### Determination of the biaxial strain in the (0001) plane at which AlInAsP (P3m1) attains a specified longitudinal speed of sound

The biaxial strain in the (0001) plane at which the longitudinal speed of sound of AlInAsP (P3m1) reaches 5.116 km/s, within 0.010 km/s, is sought. It is determined by calculations with PBEsol in Quantum ESPRESSO. The available settings are restricted to -0.75, 0, +0.75 and +1.5 %.

The initial run is carried out at +1.5 % and gives 5.085 km/s. The first run was made at an extreme of the available settings, and the value obtained was too low. Only the settings on one side therefore remain, and +0.75 % is taken next. It gives 5.140 km/s. Between the neighbouring settings +0.75 % and +1.5 % no further setting is available, and the target of 5.116 km/s falls between their results. Neither result is within the tolerance. The best approximation is 5.140 km/s, obtained at +0.75 %. By interpolation along a straight line, the target would be reached at about +1.08 %.